## Determination of the biaxial strain in its plane that gave ZrAsBr (single layer) the wanted mean nearest-neighbour distance

Calculations with PET-MAD-S 1.6 in UPET 0.3.1 were run to find the biaxial strain in its plane that brought the mean nearest-neighbour distance of ZrAsBr (single layer) to 2.6985 Å within 0.0010 Å. The calculations could be set up at 0, +1, +2 and +4 % and at no other settings.

A first calculation at +4 % returned 2.7191 Å. Because stretching a crystal usually moves its atoms apart, and because the value so far was too high, the search continued with +2 %. This run gave 2.7048 Å.

A straight-line estimate through the last two results gave roughly +1.1 %. Rounded to the nearest available setting, +1 %, this yielded 2.6981 Å. The tolerance was met, and the search ended here.